### The strain along [001] under uniaxial stress at which ZrTa2 (I4/mmm) attains a given volume per atom

Calculations with PBE in CP2K 2026.2 serve to find the strain along [001] under uniaxial stress at which the volume per atom of ZrTa2 (I4/mmm) equals 19.74 Å³ within 0.02 Å³. No settings other than -3, -1.5, 0, +1.5 and +3 % were accessible to the calculations.

At 0 %, the first run yields 19.81 Å³. The result is too high, and because stretching a crystal usually gives it more volume, the search moves to -3 %, where the value is 19.64 Å³.

A straight line through the last two runs reaches the target at about -1.2 %. The nearest available setting, -1.5 %, gives 19.73 Å³. This is close enough to the target, and three runs suffice.

The runs described above are listed below in the order in which they were made.

| strain (%) | volume per atom (Å³) |
|---|---|
| 0 | 19.81 |
| -3 | 19.64 |
| -1.5 | 19.73 |